This section records a search for the pressure at which the lattice parameter c of BaHfGa2O6 (I-42m) equals 7.7604 Å to within 0.0008 Å. All runs used PBEsol in VASP. Only the settings 0, 1.5, 3, 4.5 and 6 GPa are open to calculation here.

I started at 0 GPa, which gives 7.7632 Å. So far the value is too high. Since pressure usually shortens the lattice parameters, I moved to 3 GPa, which gives 7.7573 Å. Drawing a straight line through the last two points puts the target at about 1.4 GPa. At 1.5 GPa, the closest available setting, the result is 7.7608 Å. That result lies close enough to the target of 7.7604 Å, and the search stops after three runs.